**Finding the pressure at which BiSbTe3 (Cm) reaches a given lattice parameter a**

To find the pressure that gives BiSbTe3 (Cm) a lattice parameter a of 15.17 Å within 0.01 Å, I ran PBE+D3(BJ) calculations in VASP 6.6.1. Settings other than 0, 1, 2 and 3 GPa cannot be run.

The first setting is 0 GPa. The result is 15.37 Å.

The value so far is too high. Since pressure usually shortens the lattice parameters, the next run was 2 GPa, which gave 15.17 Å. The result is within the tolerance. The search is finished after two runs.